Searching among crystals of space group I-4m2 that contain carbon for a given formation energy

Which of 10 crystals of space group I-4m2 that contain carbon has a formation energy of 0.3711 eV/atom, to within 0.0500 eV/atom? The formation energy is calculated with MACE-MPA-0 in MACE 0.3.16, one candidate at a time. For each candidate the volume per atom has been calculated before, and the values are listed in the table.

```json
[
  {"candidate": "Zr2Mo2CN", "volume per atom (Å³)": 14.084},
  {"candidate": "Si9C", "volume per atom (Å³)": 18.133},
  {"candidate": "Hf4CN", "volume per atom (Å³)": 15.891},
  {"candidate": "Ti2Mo2CN", "volume per atom (Å³)": 13.065},
  {"candidate": "CO2", "volume per atom (Å³)": 8.286},
  {"candidate": "Ge5C", "volume per atom (Å³)": 18.824},
  {"candidate": "HfSi4Ge2C3", "volume per atom (Å³)": 15.117},
  {"candidate": "Si2Pb3C", "volume per atom (Å³)": 25.819},
  {"candidate": "Si3GeC2", "volume per atom (Å³)": 13.312},
  {"candidate": "Ti4CN", "volume per atom (Å³)": 13.114}
]
```

Earlier results for crystals of space group I-4m2 that contain carbon show that those with a larger volume per atom mostly have a higher formation energy. We use this to guide the choice.

The search opens with Ti4CN, which gives -0.9886 eV/atom.

The target has not been reached, and so the next choice is Si2Pb3C, with a larger volume per atom (25.819 Å³). This gives 0.8113 eV/atom.

That is too high, so we turn to a crystal with a smaller volume per atom: Ge5C, whose volume per atom is 18.824 Å³. It gives 0.3403 eV/atom.

So this is the crystal we were seeking, and no further candidates need be examined.